The strain along [0001] under uniaxial stress is sought at which MnCO3 (R-3c) has a transverse strain of -0.25 %, to within 0.05 %. The transverse strain is calculated with r2SCAN using VASP 6.6.1. Calculations are available only at the following settings: -2, -1, +1 and +2 %.

The first run, at -1 %, gives 0.26 %. It is known that a crystal that is stretched in one direction usually shrinks across it. As the value was too high, the search moved to +1 %, and the result was -0.24 %. This meets the target within the tolerance. In total, two runs were needed.